A search of crystals that contain tantalum for a given formation energy

The target is a formation energy of -2.637 eV/atom, within 0.100 eV/atom, among 10 crystals that contain tantalum. Calculations with PBE in Quantum ESPRESSO 7.5 were done for one candidate at a time.

The following table shows the mean nearest-neighbour distance of each candidate, which was obtained in earlier calculations.

| candidate | structure | mean nearest-neighbour distance (Å) |
|---|---|---|
| MgZrTa2O8 | Cm | 1.954 |
| Ta3Al4C6 | R-3m | 2.070 |
| KLiTa2O6 | R3m | 2.025 |
| Ba2TaFeO6 | P4/mmm | 2.161 |
| Ti2TaCo3Ge3 | Amm2 | 2.465 |
| TaNb | CsCl type | 2.871 |
| TaRuN2 | P3m1 | 1.985 |
| Sr2TaBiO6 | P4/mmm | 2.243 |
| TaW2 | Fmmm | 2.751 |
| TiTaSi2 | Immm | 2.579 |

Previous results indicate that, for crystals that contain tantalum, those with a larger mean nearest-neighbour distance tend to have a higher formation energy as well. I used this to select the candidates.

I began with TiTaSi2, which gives -0.399 eV/atom.

The value is above the target, so the next candidate has a smaller mean nearest-neighbour distance. This is MgZrTa2O8 (1.954 Å), which gives -2.882 eV/atom.

A linear estimate based on the last two results suggests a mean nearest-neighbour distance of about 2.016 Å. Of the remaining crystals, KLiTa2O6 (2.025 Å) lies nearest to this, and its result is -2.639 eV/atom.

This is within the tolerance, so this crystal is the one that was being looked for.